### Target mean nearest-neighbour distance of PdPb2 (I4/mcm) and the corresponding biaxial strain in the (001) plane

This memo sets out a search for the biaxial strain in the (001) plane giving PdPb2 (I4/mcm) a mean nearest-neighbour distance of 3.0124 Å within 0.0009 Å, using PBE calculations in VASP 6.6.1. Calculations can only be run at the following settings: 0, +1.5, +3 and +4.5 %.

The first run, at 0 %, gives 3.0020 Å. The value so far is too low. Since stretching a crystal usually moves its atoms apart, the next setting is +1.5 %, on the side this indicates. It gives 3.0061 Å. Drawing a straight line through the two most recent results puts the target near +3.8 %. At +4.5 %, the closest available setting, the result is 3.0192 Å. On a linear estimate the target lies at roughly +2.9 %, so the next run was at +3 %. It gives 3.0122 Å. This is within tolerance of the target, so the search ends after four runs.